# Which of the sheets that contain chromium has the wanted work function

The task was to find a crystal with a work function of 5.723 eV, within 0.040 eV, among 10 sheets that contain chromium. Calculations used PBE in GPAW 26.7.0, one crystal after another. We started from earlier results. The table gives the mean nearest-neighbour distance for each candidate.

```
candidate   mean nearest-neighbour distance (Å)
NbCrS4                                     2.40
NbCrSe4                                    2.53
CrRu2O6                                    1.94
CrMoGe2S6                                  2.32
CrMoPb2Te6                                 2.80
CrSe2                                      2.49
CrTe2                                      2.70
CrCoS2Br2                                  2.36
VCrBr6                                     2.53
CrPTe4                                     2.54
```

We relied on a trend seen in sheets that contain chromium. Where the mean nearest-neighbour distance was larger, the work function was mostly smaller. The next candidate was picked on that basis.

A first calculation on CrCoS2Br2 gave a work function of 5.784 eV.

The result was above the target. We chose NbCrS4, whose mean nearest-neighbour distance was larger at 2.40 Å. It gave 5.738 eV.

This was the crystal we were looking for. The search stopped.